The question is at which biaxial strain in the (001) plane the density of Ti2VWSi8 (C222) reaches 5.875 g/cm³, within 0.020 g/cm³. We answer it with r2SCAN calculations in VASP. The settings we can actually compute are -3, -2, -1 and 0 %, and no others.

Run one, at 0 %: 5.723 g/cm³. So far the result is too low. The physics helps here: stretching a crystal usually lowers its density. Following that, we run −1 % and obtain 5.819 g/cm³. Fit a straight line to the last two results and the target lands at roughly −1.6 %. At −2 %, the nearest setting, we get 5.917 g/cm³. Between −2 % and −1 %, which are neighbours, the result passes through 5.875 g/cm³. Still, neither run is within the tolerance. We report −2 % as the closest, at 5.917 g/cm³. A straight line between the two points gives about −1.6 % for the target.